Exercise: setting the minimum direct gap of GaAlP2 (R3m) by changing the biaxial strain in the (11-20) plane

Using LDA in VASP, we search for the biaxial strain in the (11-20) plane at which the minimum direct gap of GaAlP2 (R3m) equals 1.78 eV within 0.01 eV. In this exercise, calculations are limited to -2.25, -1.5, -0.75 and 0 %.

The calculation at 0 % comes out at 1.81 eV.

With -0.75 %, the next run gives 1.78 eV. This is the only direction left, because the first run used the last setting at one end of the range and its value was too high. The result is within the tolerance, and the search is finished after two runs.